### A crystal with a target Fermi velocity among crystals that contain niobium

To find which of 11 crystals that contain niobium comes within 0.100 ×10⁵ m/s of a Fermi velocity of 7.038 ×10⁵ m/s, I ran TPSS in VASP for one candidate at a time. The crystal structures had been relaxed with PBE before these calculations.

Each candidate's mean atomic mass is known beforehand and listed here.

\begin{tabular}{lr}
\hline
candidate & mean atomic mass (u) \\
\hline
NbW (R-3m) & 138 \\
TaNbSiC (R3m) & 78 \\
TaNbN2 (P3m1) & 75 \\
HfNbC2 (R-3m) & 74 \\
NbW (Cmmm) & 138 \\
Nb2SiN (P4/mmm) & 57 \\
NbCu (R-3m) & 78 \\
NbSiC2 (R3m) & 36 \\
NbW (CsCl type) & 138 \\
NbMn (R-3m) & 74 \\
NbW (P2\_1/m) & 138 \\
\hline
\end{tabular}

The choice of candidates rests on earlier results for crystals that contain niobium: those with a higher mean atomic mass mostly have a higher Fermi velocity. For NbMn, the first candidate, the result is 4.549 ×10⁵ m/s. Below the target. NbW (Cmmm) has a higher mean atomic mass, 138 u, and gives 7.058 ×10⁵ m/s. That meets the target of 7.038 ×10⁵ m/s, and the search stops after two runs.